Which of the 15 crystals of space group P4/nmm has a volume per atom of 11.00 Å³, to within 0.50 Å³? The volume per atom is calculated for one candidate at a time with PET-OMat-S in UPET.

The candidates, with their known values of mean atomic mass, are as follows.

| candidate | mean atomic mass (u) |
|---|---|
| LiLaBi2 | 141.0 |
| ZrCuSn2 | 98.0 |
| NaAgSe | 69.9 |
| YMnGa | 71.2 |
| NiMo | 77.3 |
| ZrGeSb | 95.2 |
| ZrCuGe2 | 75.0 |
| NiAg2Sn | 98.3 |
| WSiGe | 94.9 |
| ScPdC2 | 43.8 |
| LiScCoH5 | 14.5 |
| LaAlGe | 79.5 |
| Li2TiGeO5 | 23.8 |
| LaYN2 | 64.0 |
| TiNbC2 | 41.2 |

Among crystals of space group P4/nmm, a higher mean atomic mass has mostly gone with a larger volume per atom in earlier results. The search uses this to decide which candidate to try.

1. The calculation for WSiGe, the first candidate, yields a volume per atom of 14.57 Å³.
2. As the value exceeds the target, a crystal with a lower mean atomic mass is chosen next. This is ZrCuGe2, at 75.0 u, and the result is 16.73 Å³.
3. The result for ZrCuGe2 moved away from the target, contrary to the rule of thumb, so the mean atomic mass does not determine the outcome on its own. The search continues. Since the value is too high, TiNbC2 is tried next because of its lower mean atomic mass of 41.2 u. Its result is 10.86 Å³.

That matches the target within the tolerance, and the search stops.